Volume per atom of Si (Ia-3) as a function of biaxial strain in the plane normal to [001]

The biaxial strain in the plane normal to [001] at which Si (Ia-3) has a volume per atom of 18.25 Å³ (tolerance 0.04 Å³) is determined from a series of PBEsol calculations with the unnamed plane-wave code. Calculations are available only at 0, +0.56, +0.99, +2.39 and +3.87 %.

Run 1: 0 %, result 17.98 Å³.

It is known that stretching a crystal usually gives it more volume. As the value so far is too low, the search continued with +0.56 %. The result was 18.13 Å³.

A straight line through the last two runs reaches the target at about +1.01 %. The nearest available setting is +0.99 %, which gives 18.24 Å³.

This is within the tolerance of the target, and the search ends.